Among 12 crystals that contain oxygen, one with a bulk modulus of 108 GPa, within 4 GPa, is sought. Candidates are calculated one at a time with PBE in VASP. The table lists the volume per atom of each candidate, as obtained in earlier calculations.

| candidate | volume per atom (Å³) |
|---|---|
| TaCd2BiO6 (R-3) | 14.21 |
| Ba2ZrTiO6 (P4/mmm) | 14.04 |
| MgTiO3 (R3c) | 10.49 |
| LuYO3 (P-3m1) | 13.21 |
| TaAlO4 (Cmmm) | 10.62 |
| Na2TaNbO6 (P4/mmm) | 12.58 |
| YAlO3 (cubic perovskite) | 10.24 |
| HfTiPb2O6 (Fm-3m) | 13.29 |
| La2O3 (P-3m1) | 16.60 |
| Ca4BiAsO (I4mm) | 25.36 |
| SnSiO4 (Cmmm) | 10.22 |
| TaInS2O2 (Cmmm) | 17.03 |

The choice is guided by earlier results for crystals that contain oxygen: where the volume per atom is larger, the bulk modulus is mostly lower.

1. Starting with La2O3 gives 114 GPa.
2. This is too high, so a crystal with a larger volume per atom comes next: TaInS2O2, with 17.03 Å³. It gives 106 GPa.

The value falls inside the tolerance, so the search stops with this crystal.